Here the target is a lattice parameter a of 5.192 Å for WO3 (P4/ncc), within 0.009 Å, and the quantity we vary is the pressure. Calculations are done with PBEsol in VASP. Keep in mind that calculations are available only at 0, 2, 4 and 8 GPa, so the answer has to be one of these settings.

A first run at 8 GPa gives 5.104 Å. So far the result is too low. Recall that pressure usually shortens the lattice parameters. Following that, we try 2 GPa next and obtain 5.210 Å.

Since 2 GPa and 8 GPa bracket the target, the next run is at 4 GPa, in between. We obtain 5.167 Å. The search ends without a match. The neighbouring settings 2 GPa and 4 GPa give results on either side of 5.192 Å, and both fall outside the tolerance. Of the two, 2 GPa comes closest, at 5.210 Å. Interpolating linearly between them puts the target at about 2.8 GPa.